Crystals that contain lithium screened for a target density

The goal is a density of 3.91 g/cm³, within 0.20 g/cm³, and the candidates are 17 crystals that contain lithium. Calculations with LDA in SIESTA 5.4.2 are done for one candidate at a time. The following table gives the mean atomic mass of every candidate. These values are known beforehand.

| candidate | structure | mean atomic mass (u) |
|---|---|---|
| LiWO3 | R-3c | 47.8 |
| Li2MnSnS4 | I-42m | 39.5 |
| LiNi2Ge | Heusler | 49.2 |
| NaLiSi2Ge2N6 | Cm | 26.3 |
| LiSnPb | P6_3/mmc | 110.9 |
| Li12Bi3Sb | Pm-3m | 52.0 |
| LiGa2Ru | Heusler | 61.9 |
| Li8NbO6 | R-3 | 16.3 |
| LiAlPtSn | F-43m | 86.9 |
| Li2H2SeO | Pm | 18.5 |
| LiS | P6_3/mmc | 19.5 |
| LiCo2Ge | Heusler | 49.4 |
| LiZr2Sb3 | P-4m2 | 92.4 |
| LiInO2 | P4/nmm | 38.4 |
| LiBr | rock salt | 43.4 |
| KLiTe | P4/nmm | 57.9 |
| Li2InAu | F-43m | 81.4 |

Earlier results for crystals that contain lithium show that those with a higher mean atomic mass mostly have a higher density. This guides the choice of candidates. The search begins with Li2MnSnS4. Its density is 3.20 g/cm³. That is too low. A candidate with a higher mean atomic mass is needed, so LiWO3 (47.8 u) comes next and gives 7.78 g/cm³. The result is above the target. We therefore move to a crystal with a lower mean atomic mass, namely LiBr (43.4 u), which gives 3.83 g/cm³. The result lies within the tolerance, which makes this the crystal the search set out to find.